The minimum direct gap of Mg2ZnO3 (P-3m1) as a function of biaxial strain in the (11-20) plane: locating the target

We want the biaxial strain in the (11-20) plane at which the minimum direct gap of Mg2ZnO3 (P-3m1) comes to 4.91 eV, give or take 0.01 eV, and we are finding it with HSE06@PBE in GPAW. Before these calculations, we relaxed all structures with PBEsol. For now, the set of settings we can run is limited to -1, -0.5, 0, +0.5 and +1 %.

We started at 0 % and got 5.09 eV.

Too high so far. To see which way the value moves, we ran a second point at +1 % and got 4.91 eV.

We are now within the tolerance of the target, so no further runs are needed. In total the search took two runs.